Calculations with PBE, performed in SIESTA, are used to determine the biaxial strain in the (001) plane at which Mg2TiO4 (P4_122) attains an effective electron mass of 3.5 mₑ, within 0.1 mₑ. The crystal structures were relaxed beforehand with LDA, a different method from the one used for these values. Results may be obtained at -4.5, -3, -1.5 and 0 %, but not at intermediate or other settings.

Starting at 0 %, the calculation gives 4.2 mₑ. At the limit of the range the value obtained was higher than required. The search therefore moves inward to -3 %, for which the calculation gives 3.1 mₑ.

A linear estimate from the last two runs places the target near -1.9 %. The closest available setting is -1.5 %, which gives 3.5 mₑ. This satisfies the tolerance. In total the search comprised three runs.